Finding the share of As replaced by Si that gives Ga3InAs4 (P-43m) a chosen lattice parameter a

This section finds the share of As replaced by Si at which Ga3InAs4 (P-43m) has a lattice parameter a of 5.8687 Å, within 0.0020 Å. The runs use PBE in GPAW. The available runs are limited to 0, 6.25, 12.5 and 25 %.

Starting at 6.25 %, the value is 5.8642 Å.

This is below the target. A second run, at 0 %, is needed to find the direction. It gives 5.8737 Å. No setting meets the target of 5.8687 Å. It lies between the results for 0 % and 6.25 %, which are neighbours. Both miss the tolerance. The nearest result is 5.8642 Å, from 6.25 %. Linear interpolation puts the target at about 3.3 %.